The aim is to find, among 12 crystals that contain zinc, one with a maximum zone-centre phonon frequency without LO shift of 289.5 cm⁻¹, to within 7.0 cm⁻¹. Candidates are calculated one after another with Stillinger-Weber, using LAMMPS. Earlier calculations give the following values of volume per atom for the candidates.

```
candidate   structure  volume per atom (Å³)
Zn4HgTe5          I-4                  29.4
ZnCd2HgSe4         Pm                  26.5
Zn2Hg2Te3S         Pm                  28.3
Zn4Te3Se        P-43m                  26.9
Zn4TeSe2S        P3m1                  23.7
Zn4TeSeS2          Cm                  22.9
ZnCd3Te4           Pm                  32.5
Zn3SeS2          P3m1                  20.9
Zn3CdSeS3          Cm                  21.8
Zn2Cd3SeS4        R3m                  23.2
Zn3HgTe3S        P3m1                  27.1
Zn5Te2Se3        Imm2                  25.0
```

In previous results for crystals that contain zinc, the maximum zone-centre phonon frequency without LO shift is mostly lower when the volume per atom is larger. That trend guides which candidate to try.

1. The search begins with Zn3HgTe3S, whose maximum zone-centre phonon frequency without LO shift is 398.3 cm⁻¹.
2. The result is too high. We move to a crystal with a larger volume per atom, ZnCd3Te4 (32.5 Å³), which gives 254.7 cm⁻¹.
3. Below the target. Next is Zn4HgTe5, with a volume per atom of 29.4 Å³, which is smaller. The calculation gives 274.1 cm⁻¹.
4. That is below the target, so the next candidate has a smaller volume per atom: Zn2Hg2Te3S, at 28.3 Å³. It gives 392.6 cm⁻¹.

No crystal was found. Over four runs, the results narrowed the expected volume per atom to the range from 28.3 Å³ to 29.4 Å³, and the rule used for the search points to the same range. None of the remaining candidates has a volume per atom there. Zn4HgTe5 came closest, with 274.1 cm⁻¹.